Target: a minimum direct gap of 3.76 eV, within 0.20 eV. Candidates: 12 crystals that contain nitrogen. Method: PBE0@PBE in GPAW, one crystal per run. Before these calculations, all structures had been relaxed with r2SCAN.

Each candidate's mean atomic mass is known beforehand and appears in the table below.

| candidate | mean atomic mass (u) |
|---|---|
| Mg2SiSnN4 (C2) | 31 |
| SrCN2 (R-3m) | 32 |
| NaSbN2 (R-3m) | 43 |
| TaN (I4_1md) | 97 |
| Zn4Si3GeN8 (P-4) | 33 |
| CaSnN2 (R-3m) | 47 |
| B3As2N (Imm2) | 33 |
| Al2InN3 (Cmc2_1) | 35 |
| Si3GeSeN4O (P1) | 31 |
| AlIn3N4 (Pm) | 53 |
| Al2GaInN4 (Cm) | 37 |
| Ca4HfN4 (P-1) | 44 |

We rely on a trend seen earlier for crystals that contain nitrogen: where the mean atomic mass is higher, the minimum direct gap is mostly smaller. This helps decide which candidate comes next. The calculation for AlIn3N4, our first candidate, returns 1.98 eV. To bring the value up toward the target, we try a lower mean atomic mass. Mg2SiSnN4, at 31 u, gives 4.21 eV. The last two results, joined by a straight line, indicate a mean atomic mass of about 35 u. The next candidate is therefore Al2InN3, whose mean atomic mass of 35 u is closest, and the calculation gives 4.13 eV. A straight line through the last two results suggests a mean atomic mass near 53 u. CaSnN2, at 47 u, is the nearest remaining candidate and yields 2.68 eV. According to a straight line through the two most recent results, the target corresponds to a mean atomic mass of about 38 u. The candidate closest to this value is Al2GaInN4, with 37 u, and it produces 3.72 eV. That result is within the tolerance, so this crystal is the one sought.